This exercise looks for an ionisation energy of 5.936 eV, within 0.100 eV, among 9 films with (100) faces. Candidates are run one after the other with PBEsol in Quantum ESPRESSO. Known values of the mean nearest-neighbour distance from earlier calculations are given for all candidates in the table below.

| candidate | crystal structure | film | mean nearest-neighbour distance (Å) |
|---|---|---|---|
| Pb4TeSe3(100) | C2/m | 7.1 Å | 2.86 |
| Ga2O3(100) | C2/m | 11.9 Å | 1.87 |
| Sc2GeTe2Se2(100) | Imm2 | 8.4 Å | 2.66 |
| Zn3CdHgSe5(100) | Imm2 | 8.2 Å | 2.44 |
| AlB2N3(100) | I-4m2 | 6.8 Å | 1.59 |
| Sr4CoCuN4(100) | C2/m | 12.4 Å | 2.08 |
| NaNiO2(100) | C2/m | 5.0 Å | 1.92 |
| BaLiGaP2(100) | I-4m2 | 4.0 Å | 2.46 |
| Pb5TeSe2S2(100) | I4mm | 4.3 Å | 2.80 |

Among films with (100) faces, a larger mean nearest-neighbour distance has mostly gone with a lower ionisation energy in earlier results. The search uses this to choose candidates.

We start with Ga2O3(100) and obtain an ionisation energy of 7.097 eV. This is too high, so the next candidate has a larger mean nearest-neighbour distance: Sr4CoCuN4(100), with 2.08 Å. It gives 2.035 eV. A straight line through the last two results puts the target at a mean nearest-neighbour distance of about 1.92 Å. Of those left, NaNiO2(100) comes nearest (1.92 Å), and it gives 6.430 eV. This search ends after three runs with no match for the target of 5.936 eV. By the search rule, the mean nearest-neighbour distance of the wanted crystal should lie between 1.92 Å and 2.08 Å. No candidate left on the list has a mean nearest-neighbour distance there. The best result so far was that of NaNiO2(100), at 6.430 eV.